For BaSrTi2O6 (Fm-3m), the biaxial strain in the (001) plane is sought at which the mean nearest-neighbour distance comes to 2.1811 Å, within 0.0010 Å. Each run is a calculation with PBE in VASP. The set of settings at which calculations were possible is limited to 0, +1.5, +3 and +4.5 %.

The first calculation, at 0 %, gives 2.1599 Å.

At this stage the result is too low. It is known that stretching a crystal usually moves its atoms apart, and the search therefore moves to +1.5 %. This setting gives 2.1656 Å.

On a linear estimate from the last two points, the target should be reached at roughly +5.6 %. At +4.5 %, the nearest setting available, the calculation gives 2.1804 Å.

The target is thus reached within the tolerance, and the search ends here.